The question is at which biaxial strain in the (0001) plane the volume per atom of ZnHgSe2 (P3m1) reaches 27.227 Å³, within 0.050 Å³. I answered it with SevenNet-0 calculations in SevenNet. The set of possible settings is fixed: -0.8, 0, +0.8 and +1.6 %.

At 0 %, the first calculation gives 27.087 Å³. So far the value is too low. The next setting follows from the fact that stretching a crystal usually gives it more volume, which points to +0.8 %. Its result is 27.347 Å³. No available setting hits 27.227 Å³ within the tolerance. The target falls between 0 % and +0.8 %, and of these +0.8 % comes closest with 27.347 Å³. Linear interpolation between them puts the target at roughly +0.43 %.